One of 9 crystals of space group Cmmm is wanted whose longitudinal speed of sound is 5.142 km/s within 0.070 km/s. The longitudinal speed of sound comes from PBEsol runs in SIESTA, one crystal per run.

For all candidates, the mean atomic mass is known in advance:

| candidate | mean atomic mass (u) |
|---|---|
| CuAg2Rh | 96 |
| TaAl | 104 |
| Ta2S5 | 75 |
| SnSiO4 | 35 |
| TaMo | 138 |
| Sr4MgZnN4 | 50 |
| Al3Cu | 36 |
| AgPd3 | 107 |
| YTaO4 | 56 |

In earlier results for crystals of space group Cmmm, mean atomic masses and longitudinal speeds of sound mostly move in opposite directions: a higher mean atomic mass, a lower longitudinal speed of sound. The selection follows this trend.

The first candidate is YTaO4, with a longitudinal speed of sound of 6.419 km/s. The result is above the target. We move to a higher mean atomic mass and take CuAg2Rh (96 u), which gives 4.707 km/s. The linear estimate is a mean atomic mass of about 86 u. Of the remaining candidates, Ta2S5 comes closest with 75 u, and it gives 5.167 km/s. It meets the target 5.142 km/s, and the search ends with this crystal.